Here the aim is to adjust the biaxial strain in the (0001) plane until the in-plane stress of K5AgSe3 (P-62m) comes within 0.1 GPa of 0.5 GPa. Each run is a calculation with PBE+D3(BJ) in CP2K. Only the settings -1.5, -0.75, +0.75 and +1.5 % are available for the calculations.

We begin at -1.5 % and obtain -1.0 GPa. The current value is too low. From physics we expect the following: more stretching needs more tensile stress. Following this, we continue with +0.75 % and obtain 0.4 GPa. This lies within the tolerance, and we stop the search at this point.